Among 10 crystals of three elements, we seek one whose formation energy equals −1.052 eV/atom within 0.080 eV/atom. The formation energy is computed with WC in SIESTA, for a single candidate per run.

Before the search, the mean atomic mass of each candidate is available. The values are these:

```
candidate  structure  mean atomic mass (u)
V2AlC           R-3m                 35.22
NbRuO4          Cmmm                 43.00
Mg3BN3        P4/mmm                 17.96
Li2MgPb     P6_3/mmc                 61.35
Pd2SiGe       Pmc2_1                 78.39
SnC2O6            C2                 26.53
MgZnO2        Pmc2_1                 30.42
Ge3Se2O4          C2                 48.87
Cd3Te2Se      I4/mmm                111.90
Nb2Cd2O7       Fd-3m                 47.51
```

To guide the choice, we rely on a trend seen in earlier results for crystals of three elements: where the mean atomic mass is higher, the formation energy is mostly higher as well.

Run 1: Cd3Te2Se, which gives −0.315 eV/atom.

That is too high, so a crystal with a lower mean atomic mass is next: Pd2SiGe, with a mean atomic mass of 78.39 u. It gives −0.505 eV/atom.

The result is above the target. We therefore choose a candidate with a lower mean atomic mass, namely Li2MgPb (61.35 u), and obtain −0.246 eV/atom.

The result for Li2MgPb moved away from the target, against the rule of thumb. So the mean atomic mass is not all that counts. We continue the search. We are above the target and go to a lower mean atomic mass: the calculation for V2AlC, with a mean atomic mass of 35.22 u, yields −0.500 eV/atom.

The value exceeds the target. A candidate with a lower mean atomic mass is Mg3BN3 (17.96 u), and its result is −1.041 eV/atom.

That meets the target of −1.052 eV/atom, so the search stops with this crystal.